This search runs through 8 films that contain magnesium, one calculation at a time, until one has an electron affinity of 1.6 eV, within 0.1 eV. All calculations use PBE+rVV10L in VASP. These calculations start from structures that had already been relaxed, using PBEsol rather than the method applied here. For each of the candidates, the band gap is known from previous calculations:

```
candidate	crystal structure	film	band gap (eV)
MgSnN2(11-20)	R3m	6.8 Å	0.42
KMgBi(100)	–	7 Å, K at the surface	0.33
MgGeO3(0001)	R-3	4.6 Å	3.19
SrMg4PbC2O2(11-20)	–	8 Å, Pb at the surface	0.53
MgTiBi2O6(11-20)	R-3	11.3 Å	1.97
KMg3Tl2Bi3(100)	–	7 Å, Tl at the surface	0.24
Mg2ZnO3(10-10)	P-3m1	5.2 Å	1.28
MgZr2O5(001)	Cmcm	15.6 Å	3.72
```

The choice of candidates is guided by what earlier results show for films that contain magnesium: a larger band gap usually comes with a smaller electron affinity.

1. First in line is KMgBi(100), with a result of 3.3 eV.
2. The result is above the target. Turning to a crystal with a larger band gap, we pick MgTiBi2O6(11-20) (1.97 eV) and get 3.7 eV.
3. The rule of thumb does not hold for MgTiBi2O6(11-20), whose result moved away from the target. Other things besides the band gap matter, so the search continues. To bring the value down toward the target, we take MgZr2O5(001), with a larger band gap of 3.72 eV. Its result is 1.6 eV.

This result is within the tolerance, and so this crystal is the answer to the search.